### Screening crystals of space group C222 for a target effective electron mass

The search looked for an effective electron mass of 0.15 mₑ, within 0.03 mₑ, among 15 crystals of space group C222. Each candidate was calculated in turn in CP2K 2026.2 at the PBE level. The band gap of each candidate, known from earlier calculations, was as follows.

<table>
<tr><th>candidate</th><th>band gap (eV)</th></tr>
<tr><td>Ge2CO6</td><td>3.10</td></tr>
<tr><td>HfGe2SnO8</td><td>1.63</td></tr>
<tr><td>Zr3HfO8</td><td>4.00</td></tr>
<tr><td>ZrGe2O6</td><td>3.93</td></tr>
<tr><td>Si2SnO6</td><td>3.18</td></tr>
<tr><td>AlGa2P3</td><td>1.64</td></tr>
<tr><td>Si2CO6</td><td>6.74</td></tr>
<tr><td>YSc4Ga2InN8</td><td>1.17</td></tr>
<tr><td>Al2SbAs</td><td>1.20</td></tr>
<tr><td>GeC2O6</td><td>3.88</td></tr>
<tr><td>Zr2GeO6</td><td>4.46</td></tr>
<tr><td>Zr2HfSiO8</td><td>3.35</td></tr>
<tr><td>Si4GeSnO12</td><td>3.50</td></tr>
<tr><td>Al3SbAs2</td><td>0.98</td></tr>
<tr><td>ZrHf3O8</td><td>4.23</td></tr>
</table>

Among crystals of space group C222, a larger band gap had mostly gone with a larger effective electron mass in earlier results. The choice was guided by this.

Zr2GeO6 was calculated first. Its effective electron mass was 0.73 mₑ.

The result was too high, so a crystal with a smaller band gap was taken next: HfGe2SnO8, whose band gap is 1.63 eV. It gave 0.32 mₑ.

The value lay above the target, so Al3SbAs2, with a smaller band gap (0.98 eV), followed. It gave 0.13 mₑ.

This was the crystal sought, and the search ended after three runs.